# Candidate search for a specified maximum zone-centre phonon frequency without LO shift among crystals of three elements

Calculations with PBE in GPAW were run on one candidate at a time to find which of 12 crystals of three elements had a maximum zone-centre phonon frequency without LO shift of 342 cm⁻¹, within 20 cm⁻¹.

The following values of volume per atom, one per candidate, came from earlier calculations.

```
candidate	structure	volume per atom (Å³)
TaCrO4	Cmmm	11.093
MgCdTe2	P-4m2	35.096
LiPd2Sn	Heusler	16.019
Zn2GaNi3	P4/mmm	12.207
AlNi2W	Heusler	12.922
MgSnN2	P3m1	14.387
HfTi2C3	P-3m1	11.032
TaSiGe2	P-4m2	24.031
YAlN2	P4/mmm	12.204
Ga2SeS2	Imm2	23.985
NaLiS2	P6_3/mmc	19.892
MgHgS2	P3m1	25.012
```

The choice was guided by earlier results for crystals of three elements: in most of them, a larger volume per atom came with a lower maximum zone-centre phonon frequency without LO shift.

The search began with TaSiGe2, whose maximum zone-centre phonon frequency without LO shift came out as 313 cm⁻¹. Since the last result fell short of the target, Ga2SeS2 was tried next, as its volume per atom of 23.985 Å³ was smaller. It gave 331 cm⁻¹. With a result within the tolerance around the target of 342 cm⁻¹, this crystal was taken as the match after two runs.